Solution: tuning the effective hole mass of W4Se7S (P3m1) through the strain along [11-20] under uniaxial stress

Here I determine the strain along [11-20] under uniaxial stress at which W4Se7S (P3m1) reaches an effective hole mass of 1.074 mₑ, within 0.010 mₑ, by calculation with PBE+D3(BJ) in VASP. Only the following settings can be computed: -3, -2, -1 and 0 %.

The first run, at 0 %, gives 0.976 mₑ. Starting from the extreme setting gave a value that is too low, so I move inward to -2 %. The result is 1.047 mₑ. The straight line through the last two runs crosses the target at about -2.8 %. I therefore calculate at -3 %, the nearest setting, which yields 1.096 mₑ. The results for -3 % and -2 % lie on either side of the target of 1.074 mₑ, and there is no setting between them. Neither is within the tolerance. The closer one is -3 %, with 1.096 mₑ. By linear interpolation the target corresponds to about -2.6 %.